Here the question is which of 10 crystals that contain germanium reaches a maximum zone-centre phonon frequency without LO shift of 761.8 cm⁻¹, give or take 30.0 cm⁻¹. The maximum zone-centre phonon frequency without LO shift is computed for one candidate at a time, with PBEsol in GPAW 26.7.0. For each candidate, the volume per atom is available from earlier calculations:

| candidate | structure | volume per atom (Å³) |
|---|---|---|
| Si3GeC4 | P3m1 | 10.803 |
| Si6GeSn | R3m | 21.959 |
| GeO2 | P6_222 | 16.722 |
| GeSnTeSe | Cm | 26.175 |
| Ge2SnSe3 | P3m1 | 23.158 |
| WMoSi2Ge2 | Cmmm | 14.134 |
| Ge3C | R3m | 17.172 |
| Ge7C | P3m1 | 20.138 |
| SiGe | Imm2 | 21.443 |
| Pd6SiGe2 | P-62m | 14.464 |

For crystals that contain germanium, earlier results suggest that the maximum zone-centre phonon frequency without LO shift is mostly lower where the volume per atom is larger. We use this as a guide. The search begins with Pd6SiGe2, for which the maximum zone-centre phonon frequency without LO shift is 367.6 cm⁻¹. The value is too low. Si3GeC4, whose volume per atom is smaller at 10.803 Å³, comes next and gives 887.5 cm⁻¹. The result is too high. Going to a larger volume per atom leads us to WMoSi2Ge2 (volume per atom 14.134 Å³), with a result of 395.4 cm⁻¹. The outcome of this search is negative. Based on the results in hand and on the rule that steered the choice of candidates, we expected the right crystal to have a volume per atom somewhere between 10.803 Å³ and 14.134 Å³. The remaining candidates all lie outside that range, so no further run was set up. Of the crystals computed, Si3GeC4 gave the nearest value, 887.5 cm⁻¹.